The question is which biaxial strain in the (0001) plane brings the mean nearest-neighbour distance of WMoSe2S2 (P3m1) to 2.446 Å, within 0.002 Å. It is answered with rev-vdW-DF2 in CP2K. The data set covers -2.4, -1.2, 0, +1.2 and +2.4 % and no other settings.

We start at 0 %. This gives 2.462 Å.

The last value was too high. It is known that stretching a crystal usually moves its atoms apart. The next run therefore uses -2.4 %, and the result is 2.447 Å.

That is within the tolerance. In total the search took two runs.